**Finding the share of Se replaced by O that gives Sn3Se4S2 (single layer) a target mean nearest-neighbour distance**

We look for the share of Se replaced by O at which Sn3Se4S2 (single layer) has a mean nearest-neighbour distance of 2.27 Å, within 0.02 Å, using PBEsol calculations in GPAW. Calculations are available only at the following settings: 0, 25, 50, 75 and 100 %.

The search begins at 0 %, with a result of 2.63 Å. Starting at an extreme setting gave a value above the target. The remaining candidates therefore all lie on one side, and 25 % is tried next. The result is 2.42 Å. The linear estimate from the last two runs is about 43 %. We take 50 %, the nearest setting available, and obtain 2.33 Å. A straight line through the last two runs reaches the target at about 67 %. The nearest available setting is 75 %, which gives 2.26 Å. With this value inside the tolerance, no further runs are needed.